## Locating a given elastic constant C12 among crystals that contain cadmium

A search was made among 10 crystals that contain cadmium for an elastic constant C12 of 30.3 GPa, within 2.0 GPa, with each candidate calculated in turn using PET-MAD-S 1.6 in UPET.

The table below gives the volume per atom of every candidate, as known from previous calculations.

| candidate | structure | volume per atom (Å³) |
|---|---|---|
| Zn3CdAu4 | R-3m | 16.89 |
| AlCdS2F | P4/mmm | 16.17 |
| LiIn2Cd | F-43m | 22.35 |
| Cd5TeSe2S2 | I4mm | 23.16 |
| Cd3TeSeS | P3m1 | 29.60 |
| ZnCd2Br4F2 | I4/mmm | 29.82 |
| LiCdCu2 | P6_3/mmc | 14.85 |
| Cd4PbS5 | I4/mmm | 21.54 |
| CdHg2S3 | P3m1 | 25.88 |
| CdS2 | Pa-3 | 21.27 |

Among crystals that contain cadmium, a larger volume per atom had been found mostly to go with a lower elastic constant C12 in earlier results. The search made use of this trend.

1. Starting with Zn3CdAu4, the calculation gave 82.3 GPa.
2. As the value exceeded the target, the next candidate was Cd3TeSeS, whose volume per atom was larger at 29.60 Å³. The result was 34.6 GPa.
3. Being too high, the result led to the choice of ZnCd2Br4F2, a crystal with a larger volume per atom of 29.82 Å³, which yielded 23.2 GPa.

After three runs, the search was closed without a result. The rule that guided it, applied to the values already obtained, called for a volume per atom between 29.60 Å³ and 29.82 Å³. No candidate that remained untried fell within these bounds, and the nearest value found was 34.6 GPa, for Cd3TeSeS.